Selecting a crystal by surface energy among films with (11-20) faces

Question: which of the 10 films with (11-20) faces has a surface energy of 0.663 J/m², within 0.100 J/m²? The surface energy is calculated with PBEsol in GPAW 26.7.0, one candidate at a time.

Mean nearest-neighbour distance of the candidates, from earlier calculations:

```
candidate         crystal structure   film  mean nearest-neighbour distance (Å)
ScTaC2(11-20)                  R-3m  9.5 Å                               2.1319
AlInCO(11-20)                  P3m1  6.8 Å                               1.9299
AlCdAsSe(11-20)                 R3m  4.1 Å                               2.4362
Cd2HgSeS2(11-20)               P3m1  8.4 Å                               2.4947
AlGeP(11-20)                   P3m1  5.9 Å                               2.3638
SnPbTeS(11-20)                  R3m  8.6 Å                               2.7441
TaN(11-20)                  WC type  4.4 Å                               2.1056
Mn2BiAs(11-20)                P-6m2  7.6 Å                               2.5079
ZnSnTe3(11-20)                  R3m  6.3 Å                               2.6885
LuF3(11-20)                   P-3m1  7.7 Å                               2.1353
```

The choice is guided by earlier results for films with (11-20) faces, in which those with a larger mean nearest-neighbour distance mostly have a lower surface energy.

1. Run 1, LuF3(11-20): 0.455 J/m².
2. The result falls short of the target. Next: TaN(11-20), whose mean nearest-neighbour distance is smaller (2.1056 Å). Result: 3.537 J/m².
3. Above the target, so the choice moves to a larger mean nearest-neighbour distance. ScTaC2(11-20) (2.1319 Å) gives 3.398 J/m².

The search stops here with no crystal found for the target of 0.663 J/m². By the rule of the search and the results so far, the mean nearest-neighbour distance must lie between 2.1319 Å and 2.1353 Å, but every untried candidate lies outside this range. The closest result was that of LuF3(11-20), 0.455 J/m². Total: three runs.